## Finding the biaxial strain in the (0001) plane at which Cd4TeSe2S (P3m1) reaches a wanted in-plane stress

I search for the biaxial strain in the (0001) plane at which the in-plane stress of Cd4TeSe2S (P3m1) comes to 0.85 GPa, accepting a deviation of 0.20 GPa. Each run is a PBEsol calculation in VASP. The settings available to me are -2, -1, +1 and +2 %, and nothing in between.

My first calculation is at -2 %, and the result is -1.63 GPa.

The result is too low. I know that more stretching needs more tensile stress, so the next setting is +1 %. It gives 0.75 GPa. This is within the tolerance, so the search ends here after two runs.